## Screening of crystals that contain lithium for a target band gap

Among 8 crystals that contain lithium, a crystal with a band gap of 4.93 eV, within 0.10 eV, is sought. Candidates are calculated one after the other with HSE06 in VASP. The structures used here had been relaxed beforehand with PBEsol.

Known values of the mean atomic mass are available for every candidate, as listed here.

| candidate | mean atomic mass (u) |
|---|---|
| NaLi3Cl4 (Pm-3m) | 23 |
| LiGa2CuS4 (I-42m) | 42 |
| LiMgN (half-Heusler) | 15 |
| LiGaO2 (P4_12_12) | 27 |
| Li2La2Ge3 (Cmcm) | 73 |
| LiScS2 (R-3m) | 29 |
| Li3PO4 (I4/mmm) | 14 |
| LiAlH4 (I4_1/a) | 6 |

The selection is guided by a trend seen in earlier results for crystals that contain lithium: where the mean atomic mass is higher, the band gap is mostly smaller.

A first calculation was made for LiMgN, giving 3.54 eV. Since the result was too low, LiAlH4 was chosen next for its lower mean atomic mass of 6 u. A value of 4.90 eV was obtained. This is the crystal that was looked for, and no further candidates are examined. In total, two runs were required.